The mean nearest-neighbour distance of Fe3Pt (Cu3Au type) as a function of the strain along [110] under uniaxial stress

For Fe3Pt (Cu3Au type), the mean nearest-neighbour distance depends on the strain along [110] under uniaxial stress. The aim is a mean nearest-neighbour distance of 2.644 Å, within 0.002 Å. We calculate it with MACE-MPA-0 in MACE. The choice of setting is limited. A run can be made at 0, +1.5, +3 and +4.5 % only.

At +3 %, the starting point, the value is 2.620 Å. So far the value is too low. To learn which way to go, we calculate at +1.5 % as well. This gives 2.632 Å.

A linear estimate from the last two results points to about 0.0 %. We take the closest setting, 0 %, and obtain 2.645 Å. This is within the tolerance. No further run is needed.